The question is: what biaxial strain in the (001) plane brings the birefringence of BaSrF4 (P4/nmm) to 0.005, to within 0.001? The calculations use PBEsol in VASP 6.6.1. For this question, the set of allowed settings is fixed: -0.5, 0, +0.5 and +1 %.

The first run, at +0.5 %, gives -0.001.

Too low. A single run does not say which way to change the setting, so the next run is at +1 %. It gives -0.004.

The linear estimate from the last two runs is about -0.50 %. At -0.5 %, the nearest available setting, the result is 0.005.

The value is close enough to the target of 0.005, so no further run is needed.

The following table summarizes every run above, listed in the sequence in which it was done.

```json
[
  {"strain (%)": 0.5, "birefringence, extraordinary less ordinary index": -0.001},
  {"strain (%)": 1, "birefringence, extraordinary less ordinary index": -0.004},
  {"strain (%)": -0.5, "birefringence, extraordinary less ordinary index": 0.005}
]
```